**Searching crystals that contain silicon for a target mean nearest-neighbour distance**

We look among 12 crystals that contain silicon for a mean nearest-neighbour distance of 1.90 Å, within 0.03 Å. The mean nearest-neighbour distance is computed for a single candidate at a time, using PET-MAD-S 1.6 in UPET.

One property is known from the start: the mean atomic mass. The table lists it for every candidate.

```
candidate          mean atomic mass (u)
Ta2SiGe2PbC2 (P2)                 95.81
Mg2SiO4 (spinel)                  20.10
Si4SnC3 (P3m1)                    33.39
CoIr2Si6 (P-3m1)                  67.99
HfSi2Ge2SnN8 (Pm)                 43.62
HfPdSi (Pnma)                    104.33
SrAlSiH (P3m1)                    35.92
LaNi2Si (R-3m)                    71.10
Be2SiSnAs4 (I-4)                  58.06
Cd2SiGeN4 (P3m1)                  47.70
Ti3MoSi4 (Pm)                     43.99
VWSi3Ge (Cm)                      65.28
```

For crystals that contain silicon, earlier results point one way. When the mean atomic mass is higher, the mean nearest-neighbour distance is mostly larger too. That helps decide which candidate to try. We start with HfPdSi. The result is 2.56 Å. To bring the value down, we need a lower mean atomic mass. Cd2SiGeN4 has 47.70 u and gives 1.88 Å. This crystal is the one that was sought, and the search stops.